Screening crystals that contain iron by volume per atom

Which of 11 crystals that contain iron has a volume per atom of 9.92 Å³, within 0.30 Å³? We calculate the volume per atom one candidate at a time with PBEsol in VASP.

The table below lists the mean atomic mass of each candidate, which is already known.

| candidate | structure | mean atomic mass (u) |
|---|---|---|
| FeCoNiPt | Pmm2 | 92 |
| YNbFe4 | F-43m | 68 |
| FeNi6Pd | P4/mmm | 64 |
| FeCo | P-3m1 | 57 |
| MnFeCo9Pt | P3m1 | 70 |
| Fe2Co3Pd | P3m1 | 66 |
| FePt | P4/mmm | 125 |
| LaFePdGe2 | F222 | 89 |
| BeFeCoSi | F-43m | 38 |
| RbZrFeAs2 | I-4m2 | 76 |
| Fe3Co | Immm | 57 |

For crystals that contain iron, earlier results show that the volume per atom mostly rises with the mean atomic mass, with a higher mean atomic mass giving a larger volume per atom. This steers the search.

The first candidate is FeNi6Pd, and its volume per atom comes out at 11.05 Å³.

The result is too high, so we move to a crystal with a lower mean atomic mass: FeCo, with 57 u. It gives 9.98 Å³.

With this result the crystal matches 9.92 Å³, and the search stops after two runs.